Using SevenNet 0.13.0 at the SevenNet-l3i5 level, we looked for a crystal among 12 sulfur-doped crystals whose substitution energy is -1.157 eV, within 0.200 eV, one calculation at a time. From earlier calculations, the candidates have the following changes in volume per atom:

```
candidate    crystal structure                     defect  change in volume (%)
NaF                  rock salt  S-doped, cell of 32 atoms                 5.803
Ca3SbN                   Pm-3m  S-doped, cell of 35 atoms                -0.656
InAlN2                     R3m  S-doped, cell of 28 atoms                 3.484
Zr2AlC                P6_3/mmc  S-doped, cell of 32 atoms                 1.443
MgTi2O5                   Cmcm  S-doped, cell of 48 atoms                 2.118
Al4In4SbAs7                 Pm  S-doped, cell of 32 atoms                -0.305
MgCd5Te3Se3               P3m1  S-doped, cell of 36 atoms                -1.982
CdSnO3                     R-3  S-doped, cell of 40 atoms                 2.547
GaCdSbSe                   R3m  S-doped, cell of 52 atoms                -0.831
Al3AsN2                   Imm2  S-doped, cell of 30 atoms                -0.451
BaPtP                    P2_13  S-doped, cell of 24 atoms                 0.870
GaInAsP                    R3m  S-doped, cell of 28 atoms                 0.192
```

The choice is guided by earlier results for sulfur-doped crystals: in these, a larger change in volume per atom usually comes with a higher substitution energy.

Starting with S-doped InAlN2, we obtain 0.650 eV. The value is too high, so the next candidate, S-doped Zr2AlC, has a smaller change in volume per atom (1.443 %). It yields -1.079 eV. This meets the target of -1.157 eV, so it is the crystal in question.